At which strain along [001] under uniaxial stress does the minimum direct gap of BaSrZrTiO6 (Pmm2) reach 2.329 eV, within 0.006 eV? We answer this with calculations using vdW-DF-cx in VASP 6.6.1. These calculations start from structures relaxed with PBEsol. The calculations can be done only at -2.4, -1.6, -0.8 and 0 %.

We begin with 0 %. This gives 2.447 eV.

The first run sits at one end of the available settings. Its value is too high. Settings on one side remain to be tried. Next comes -0.8 %, with a result of 2.408 eV.

A linear estimate from the last two runs points to about -2.42 %. We take the nearest setting, -2.4 %. The result is 2.329 eV.

The tolerance is met. The search took three runs in total.